## Finding the strain along [100] under uniaxial stress that gives AlGaIn2N4 (Cm) a target uniaxial stress

We look for the strain along [100] under uniaxial stress at which AlGaIn2N4 (Cm) has a uniaxial stress of 2.23 GPa, within 0.40 GPa, and run PBE calculations in VASP to find it. Runs exist only at the following settings: -2, -1, +1 and +2 %.

We start at -1 % and obtain -2.02 GPa. The value so far is too low. Since more stretching needs more tensile stress, the search moves to +1 %, which gives 1.97 GPa. The target, 2.23 GPa, is reached within the tolerance, and the search stops.